# Search of crystals of three elements for a set value of band gap

Which of 10 crystals of three elements has a band gap of 5.962 eV, within 0.200 eV? To answer this, the band gap is calculated for one candidate at a time with revPBE+D3 in SIESTA 5.4.2. All crystal structures were relaxed beforehand with PBEsol.

The search is guided by the mean atomic mass, known for all candidates and given below.

| candidate | mean atomic mass (u) |
|---|---|
| AlCuO2 (R-3m) | 30.6 |
| Lu2Si2O7 (C2/m) | 47.1 |
| Zn2SeS (Pmn2_1) | 60.4 |
| Na6BiP (P-6m2) | 47.2 |
| LiBO2 (P2_1/c) | 12.4 |
| Al3GaP4 (P-43m) | 34.3 |
| ZnAl2O4 (spinel) | 26.2 |
| Si2N2O (Cmc2_1) | 20.0 |
| AlGa3P4 (P-43m) | 45.0 |
| InCuO2 (R-3m) | 52.6 |

For crystals of three elements, previous results indicate that the mean atomic mass and the band gap tend to move in opposite directions, a higher mean atomic mass mostly accompanying a smaller band gap. The next candidate is chosen with this in mind.

Beginning with AlCuO2, the result is 1.987 eV. Too low, so the search moves to a lower mean atomic mass. Si2N2O, at 20.0 u, yields 5.347 eV. A linear estimate from the last two results places the target at a mean atomic mass of about 18.1 u. The nearest remaining candidate is LiBO2, at 12.4 u, which yields 5.943 eV. The crystal sought has therefore been found, after three runs.